Among 11 crystals that contain selenium, we search for one whose minimum direct gap is 1.682 eV within 0.090 eV. The candidates are calculated one by one with HSE06, using VASP. Before these calculations, the structures were relaxed with a different method, PBEsol.

Each candidate's mean atomic mass is already available and is shown in the table.

| candidate | structure | mean atomic mass (u) |
|---|---|---|
| Na2Se | antifluorite | 42 |
| ZrTa2PbSe8 | Cm | 108 |
| MgCd4Se4S | Imm2 | 82 |
| BePb2SeS2 | P3m1 | 94 |
| Ca2SeS | P-6m2 | 48 |
| ZnPb3Se2S2 | P3m1 | 114 |
| Ca2TeSe | P4/mmm | 72 |
| Ca2TeSe | P4/nmm | 72 |
| FeSe2 | Pnnm | 71 |
| Zn3Be3Se5S | P3m1 | 54 |
| Cd3HgTeSe3 | P3m1 | 113 |

In crystals that contain selenium, as earlier results show, the minimum direct gap mostly decreases as the mean atomic mass becomes higher. This served as our guide in the search.

For FeSe2, the first candidate, the calculated minimum direct gap is 2.090 eV.

The result is above the target. We therefore pick MgCd4Se4S, whose mean atomic mass is higher at 82 u, and obtain 1.931 eV.

The next candidate is chosen with a straight line through the last two results, which meets the target at a mean atomic mass of about 99 u. This is closest to BePb2SeS2 (94 u), which gives 1.537 eV.

The search is stopped at this point. Taken together, the results and the search rule place the mean atomic mass of the wanted crystal between 82 u and 94 u, with 1.682 eV as the aim. No untried candidate has a mean atomic mass inside that interval. The nearest value we obtained was 1.537 eV, for BePb2SeS2.